Target: Fermi velocity of 5.03 ×10⁵ m/s, within 0.08 ×10⁵ m/s, among 9 crystals of space group Pmmm that contain silicon. Method LDA, program VASP 6.6.1, one candidate per run.

Already available for all candidates is the mean atomic mass:

| candidate | mean atomic mass (u) |
|---|---|
| ZrNbSi2 | 60.08 |
| TaNbSi2 | 82.51 |
| HfTaSi2 | 103.90 |
| ZrTaSi2 | 82.09 |
| ZrVSi2 | 49.58 |
| ZrTiSi2 | 48.82 |
| TiMoSi2 | 50.00 |
| VWSi2 | 72.74 |
| Ti2SiGe | 49.11 |

For crystals of space group Pmmm that contain silicon, a higher mean atomic mass has mostly been found together with a higher Fermi velocity in earlier results. The next candidate was selected on this basis. Starting with TaNbSi2, a Fermi velocity of 7.33 ×10⁵ m/s is obtained. Since the result is too high, ZrTiSi2 follows, its mean atomic mass being lower at 48.82 u. It gives 4.70 ×10⁵ m/s. The target corresponds, by a straight line through the two latest results, to a mean atomic mass of about 53.05 u. TiMoSi2 is closest at 50.00 u. It gives 5.01 ×10⁵ m/s. This matches the target within the tolerance, and the search ends with this crystal.